An electron affinity of 4.72 eV, within 0.03 eV, is to be found among 8 sheets that contain phosphorus. Calculations with LDA in GPAW 26.7.0 are carried out for one candidate at a time. The structures used here had previously been relaxed with rev-vdW-DF2. Earlier calculations provide the band gap for every candidate. These values are collected in the following table.

| candidate | form | band gap (eV) |
|---|---|---|
| GeSnPCl | 2 layers | 1.01 |
| GePbPBr | 2 layers | 0.52 |
| CrPS4 | 2 layers | 0.42 |
| CrAgP2Se6 | 2 layers | 0.66 |
| PtSnP2Se6 | single layer | 0.95 |
| MnSnP2S6 | 2 layers | 0.85 |
| SnPS3 | 2 layers | 1.52 |
| CdSnP2S6 | 2 layers | 1.50 |

The choice is guided by a trend seen in earlier results for sheets that contain phosphorus: among them, a larger band gap mostly goes with a smaller electron affinity.

For the first candidate, SnPS3, the calculation gives 4.22 eV. To raise the result, a crystal with a smaller band gap is required, and PtSnP2Se6, with 0.95 eV, is selected. It gives 4.71 eV. The target of 4.72 eV is met within the tolerance, and the search among the crystals ends here.